**Crystals that contain phosphorus: selection by minimum direct gap**

Target: minimum direct gap of 1.53 eV, tolerance 0.04 eV, among 13 crystals that contain phosphorus. Minimum direct gap is computed per candidate, using WC in SIESTA. Mean atomic mass is already known for all candidates:

```
candidate	structure	mean atomic mass (u)
LiBeP	P4/nmm	16
AlGa6As3P4	R3m	57
BaCdPF	P4/nmm	75
Al2GaAsP2	Imm2	43
LiZnP	half-Heusler	34
AlGa7As5P3	Cm	61
GaInP2	R3m	62
Li2ZnCdP2	R3m	42
CaCdPF	P4/nmm	51
GaIn3P4	Pmm2	67
Al2GaP3	P3m1	36
Al3SbAsP	Imm2	51
SrCdPF	P4/nmm	63
```

For crystals that contain phosphorus, a higher mean atomic mass has mostly gone with a smaller minimum direct gap in earlier results. That trend steers the selection.

1. Starting with AlGa6As3P4, the minimum direct gap comes out as 0.96 eV.
2. The result is below target, so LiZnP, with a lower mean atomic mass of 34 u, is next. It gives 1.66 eV.
3. Line through the last two results: mean atomic mass ≈ 38 u. Nearest candidate left is Al2GaP3 at 36 u. It gives 2.02 eV.
4. Al2GaP3 goes the wrong way. Mean atomic mass alone does not decide the outcome. Result too high. Next candidate CaCdPF, mean atomic mass 51 u, higher than before. Result 1.33 eV.
5. This lies below the target. A crystal with a lower mean atomic mass is tried next: Al2GaAsP2, at 43 u. The result is 1.56 eV.

That matches the target of 1.53 eV, so this crystal is the answer. Search closed after five runs.